**Crystals that contain caesium: selection by volume per atom**

Among 14 crystals that contain caesium, one is sought whose volume per atom equals 15.0 Å³ within 1.0 Å³. Each candidate is calculated in turn with LDA in VASP.

The mean atomic mass of each candidate is already known and is listed in the table below.

| candidate | mean atomic mass (u) |
|---|---|
| Cs2NaBiF6 (Fm-3m) | 61 |
| CsKWF6 (P4_2/mmc) | 52 |
| CsTlI3 (cubic perovskite) | 144 |
| CsPbI3 (Pnma) | 144 |
| Cs2TaNbO6 (P4/mmm) | 64 |
| CsKWF6 (P4/nmm) | 52 |
| Cs2Co3SN2 (P6/mmm) | 63 |
| CsPbBr3 (I4/mcm) | 116 |
| Cs4BrCl3 (Pmmm) | 90 |
| CsPbI2Br (Pmmm) | 135 |
| Cs2NaFeF6 (Fm-3m) | 46 |
| CsPbBr2Cl (P4/mmm) | 107 |
| CsTiSeS (Pmm2) | 73 |
| Cs2PdC2 (P-3m1) | 79 |

Earlier results for crystals that contain caesium show that those with a higher mean atomic mass mostly have a larger volume per atom. This guides the choice of candidates. The search begins with CsTiSeS, and the calculation gives 31.2 Å³. Because the last result is too high, the search moves to a crystal with a lower mean atomic mass, namely CsKWF6 (P4_2/mmc) (52 u). The result is 16.4 Å³. The result lies above the target, so the search turns to Cs2NaFeF6, whose mean atomic mass of 46 u is lower. Its calculated value is 15.2 Å³. Since this result is within the tolerance of the target value, the search among the candidates is complete.